The search asks which of 9 films with (11-20) faces has an ionisation energy of 5.44 eV, within 0.08 eV. The ionisation energy is calculated with r2SCAN+D4 in the unnamed code, one candidate at a time. Structural relaxation was done in a separate, earlier step with PBEsol, and the values here were computed on the resulting structures. The table below shows the band gap of every candidate, as known from earlier calculations.

| candidate | crystal structure | film | band gap (eV) |
|---|---|---|---|
| ZnHgSeS(11-20) | P3m1 | 8.1 Å | 1.638 |
| Zn2Hg3Te4Se(11-20) | R3m | 8.8 Å | 1.347 |
| Na3I2Br(11-20) | P-6m2 | 8.6 Å | 4.365 |
| InF3(11-20) | R-3c | 5.4 Å | 4.263 |
| Al2GaAs3(11-20) | P3m1 | 8.0 Å | 1.372 |
| GaInSb2(11-20) | R3m | 8.9 Å | 0.881 |
| In2AsP(11-20) | R3m | 4.2 Å | 1.917 |
| Al2O3(11-20) | R-3 | 4.8 Å | 4.215 |
| GaIn3N4(11-20) | R3m | 8.6 Å | 0.685 |

Earlier results for films with (11-20) faces show that those with a larger band gap mostly have a higher ionisation energy, and this guided the choice of candidates.

The search begins with Na3I2Br(11-20), and the calculation gives 6.48 eV.

To bring the value down, the search turns to Al2O3(11-20), which has a smaller band gap of 4.215 eV. Its result is 7.32 eV.

Contrary to the rule of thumb, Al2O3(11-20) took the value further from the target. The band gap evidently does not decide the outcome by itself, and the search goes on. To bring the value down, the search turns to In2AsP(11-20), which has a smaller band gap of 1.917 eV. Its result is 5.44 eV.

This crystal is therefore the one the search was looking for, found after three runs.